Among 11 crystals of four elements, which one reaches a volume per atom of 10.1 Å³, within 0.6 Å³? We calculate the volume per atom with PBEsol in VASP 6.6.1, candidate by candidate. We already know the mean atomic mass of every candidate. It is listed below:

| candidate | mean atomic mass (u) |
|---|---|
| Mg2ScAl3O8 (R-3m) | 21.61 |
| YScGaAu (P-43m) | 100.14 |
| GaB3P2N2 (Amm2) | 24.01 |
| In2Ag2Au3Sn3 (C2/m) | 139.24 |
| ZrVTe3S5 (P1) | 68.53 |
| EuZnCdP2 (P3m1) | 78.34 |
| LaPt2SiGe (Pmm2) | 125.96 |
| InCdTeSe (P4/mmm) | 108.45 |
| ScAl6GaN8 (F-43m) | 24.29 |
| Al3GaSb2As2 (Pmm2) | 68.00 |
| Ti3WSi2Ge2 (Pmm2) | 66.11 |

For crystals of four elements, mean atomic mass and volume per atom tend to rise together. A higher mean atomic mass mostly means a larger volume per atom. This trend steers the search.

The first candidate is Ti3WSi2Ge2. Its volume per atom comes out as 15.0 Å³. The last result is too high. So the next candidate has a lower mean atomic mass: ScAl6GaN8, at 24.29 u. It gives 11.0 Å³. The result is too high. Mg2ScAl3O8 has a lower mean atomic mass, namely 21.61 u. It comes out at 10.1 Å³. That crystal meets the target of 10.1 Å³. The search ends after three runs.